Which of 8 crystals of two elements has a shear modulus of 39 GPa, within 2 GPa? The shear modulus is calculated for one candidate at a time with PBE in ABINIT 10.8.3. Earlier calculations provide the mean nearest-neighbour distance for every candidate, as shown below.

```
candidate         mean nearest-neighbour distance (Å)
MgF2 (fluorite)                                 2.161
YZn (CsCl type)                                 3.099
YCl3 (ReO3 type)                                2.644
CaF2 (fluorite)                                 2.384
MgTe (rock salt)                                2.989
TaMo (CsCl type)                                2.797
SrF2 (fluorite)                                 2.533
BP (zinc blende)                                1.970
```

In earlier results for crystals of two elements, those with a larger mean nearest-neighbour distance mostly showed a lower shear modulus. Candidates are chosen with this in mind.

Starting with YCl3, the result is 17 GPa. To raise the result, CaF2, with a smaller mean nearest-neighbour distance of 2.384 Å, is calculated next: 38 GPa. This meets the target of 39 GPa within the tolerance, so the crystal is the one looked for.